Calculations at the PBE level in GPAW are used here to find at which share of Ge replaced by Hf the band gap of GeSnN2 (Ima2) equals 1.479 eV, within 0.040 eV. As input, the calculations used structures previously relaxed with LDA. The available settings are 0, 25, 50, 75 and 100 %, and runs at settings in between are not possible.

The first run, at 0 %, gives 0.616 eV.

Too low at the extreme setting means the remaining settings are all on one side. The next run uses 50 % and returns 1.138 eV.

Using a straight line through the two latest results gives about 83 %, and the run at 75 %, the nearest setting, gives 1.283 eV.

Going further in the same direction, the run at 100 % gives 1.471 eV.

That is close enough to 1.479 eV, and the search stops after four runs.